Adjusting pressure to reach a target density for KLiSe (P4/nmm)

This search looks for the pressure at which the density of KLiSe (P4/nmm) equals 3.124 g/cm³ within 0.020 g/cm³. Each run is a PET-OMat-S+D3(BJ) calculation in UPET 0.3.1. Runs are possible at 0, 1.5, 3 and 4.5 GPa, and at no settings outside this list.

The first run, at 3 GPa, gives 3.248 g/cm³.
So far the result has been too high. Pressure raises the density, which is why I chose 1.5 GPa for the next run. The result was 3.120 g/cm³.
With that, the target is met and no further runs are needed.
If I interpolate between the runs, exactly 3.124 g/cm³ corresponds to roughly 1.55 GPa.